**Searching over the strain along [1-100] under uniaxial stress for a wanted minimum direct gap in AlGa5In2P8 (P3m1)**

The aim is to find the strain along [1-100] under uniaxial stress at which AlGa5In2P8 (P3m1) has a minimum direct gap of 0.71 eV, to within 0.01 eV. The runs use PBEsol+D3 in SIESTA. The structures come from an earlier relaxation with PBEsol. The choice is limited to 0, +1, +2 and +3 %. Settings in between can't be run.

The first run, at +1 %, gives 0.63 eV. That is too low. One run alone does not tell which way to go, so the next is at +2 %. It gives 0.54 eV. Going by a straight line through the last two results, the target should be near +0.1 %. At 0 %, the nearest setting, we get 0.71 eV. Good enough. The search is finished.